## A target elastic constant C44 among crystals that contain aluminium

This search covers 11 crystals that contain aluminium. The goal is an elastic constant C44 of 93.6 GPa, within 5.0 GPa. Each candidate is calculated in turn with PET-MAD-S 1.6 in UPET.

Previously calculated values of the formation energy are shown below. Each row is one candidate.

| candidate | structure | formation energy (eV/atom) |
|---|---|---|
| TiAlRu2 | Heusler | -0.873 |
| AlIn4As3P2 | I-4m2 | -0.418 |
| ZnAl4Cu | I422 | -0.052 |
| Al3Ga2InP6 | P31m | -0.593 |
| Al3Ga3Sb5As | P3m1 | -0.272 |
| AlIn4As2P3 | R3m | -0.416 |
| Y2Sc5AlN8 | P4/mmm | -1.950 |
| Y6AlGaC2 | Fm-3m | -0.610 |
| Sc2AlN3 | I4/mmm | -1.865 |
| AlInAg2Te4 | I-4 | -0.414 |
| Ti3Ta3Al2C4 | P-3m1 | -0.829 |

Candidates are chosen with one trend in mind. In earlier results for crystals that contain aluminium, those with a higher formation energy mostly show a lower elastic constant C44.

The first candidate is ZnAl4Cu. Its elastic constant C44 comes out as 32.8 GPa. The value falls short of the target. The search moves to a lower formation energy. Y6AlGaC2 has -0.610 eV/atom and gives 61.5 GPa. The value is too low. The next crystal, TiAlRu2, has a lower formation energy of -0.873 eV/atom. The result is 93.7 GPa. This crystal meets the target. No further candidates were checked.